Which of 10 crystals that contain selenium has a shear modulus of 17 GPa, within 1 GPa? The shear modulus was calculated for one candidate at a time with PBE+D3(BJ) in the unnamed plane-wave code. The table below gives, for each candidate, the volume per atom obtained in earlier calculations.

| candidate | volume per atom (Å³) |
|---|---|
| PtSnSe2S2 (C2/m) | 22.5 |
| Zr2Se3S (P-3m1) | 23.6 |
| TaWSe3S (P3m1) | 19.9 |
| NbMoSe2S2 (P3m1) | 19.1 |
| AlGaTeSe (P3m1) | 27.3 |
| ZrTiSe2S2 (P-3m1) | 21.3 |
| Hf2Se3S (P-3m1) | 23.7 |
| Al4Se3S (P3m1) | 23.8 |
| ZrPt3Se8 (P-3m1) | 21.4 |
| Ga2SeS (P-6m2) | 23.0 |

In earlier results for crystals that contain selenium, crystals with a larger volume per atom have mostly shown a lower shear modulus. This observation is used to choose among the candidates.

The first candidate is Hf2Se3S, whose shear modulus comes out as 27 GPa.

To lower the result, a candidate with a larger volume per atom is needed. AlGaTeSe, at 27.3 Å³, gives 18 GPa.

This is the crystal that was looked for, and the search concludes after two runs.